**Reaching a set volume per atom in ScMn6Si3Sn3 (P-6m2) by adjusting the biaxial strain in the (0001) plane**

This section searches for the biaxial strain in the (0001) plane at which ScMn6Si3Sn3 (P-6m2) has a volume per atom of 15.7 Å³, within 0.1 Å³. The runs use PET-OMat-S in UPET. At present, the runs are limited to -1.2, 0, +1.2 and +2.4 %.

First, at 0 %: 15.2 Å³.

So far the result is too low, and stretching a crystal usually gives it more volume. This points to +2.4 % as the next setting. It gives 15.8 Å³.

With the target of 15.7 Å³ met within the tolerance, the search ends.